## Search over pressure for a wanted lattice parameter c in VN (P4/nmm)

For VN (P4/nmm), find the pressure that gives a lattice parameter c of 4.191 Å, within 0.003 Å. Method vdW-DF-cx, program SIESTA 5.4.2. Only 0, 2, 4 and 8 GPa are available as settings.

Start at 8 GPa, giving 4.153 Å. So far the value is too low. It is known that pressure usually shortens the lattice parameters, so the next run uses 4 GPa and gives 4.171 Å. A straight line through the last two results points to about -0.4 GPa. 0 GPa is the nearest setting and gives 4.199 Å. The last two points, joined by a straight line, give about 1.1 GPa. Closest available is 2 GPa, giving 4.184 Å. No setting meets the target. The target of 4.191 Å lies between the results for 0 GPa and 2 GPa, but neither is within tolerance. Closest is 2 GPa, with 4.184 Å. A straight line between the two results reaches the target at about 1.1 GPa.